We want a crystal with a formation energy of -2.8254 eV/atom, within 0.1000 eV/atom, from a list of 12 crystals that contain aluminium. Method: PBEsol, program: CP2K, one candidate per run.

We already have the mean atomic mass for all candidates, listed here:

| candidate | structure | mean atomic mass (u) |
|---|---|---|
| BaTiAl2O6 | I-42m | 33.52 |
| MgHfAl2O6 | R3 | 35.28 |
| LiAl2HgPd4 | R-3m | 85.90 |
| AlGa2SbN4 | P-4m2 | 43.03 |
| Al3Ga3Sb2As2P2 | Pc | 62.12 |
| Al2Cu2Pt | R3m | 75.23 |
| InAlSb2 | P-4m2 | 96.33 |
| AlGaCu2O4 | P-3m1 | 35.97 |
| Al2NiRu | P4/mmm | 53.43 |
| Zr10Al7 | P-31m | 64.77 |
| Al2Mo | P4/mmm | 49.97 |
| Al2InSbAs2 | Cm | 73.40 |

In earlier results for crystals that contain aluminium, those with a higher mean atomic mass mostly showed a higher formation energy. So we lean on the mean atomic mass when choosing.

First candidate: AlGaCu2O4, with a formation energy of -1.7078 eV/atom. Too high, so we chose BaTiAl2O6, with a lower mean atomic mass of 33.52 u. It gives -2.7786 eV/atom. BaTiAl2O6 meets the target with -2.7786 eV/atom, after two runs.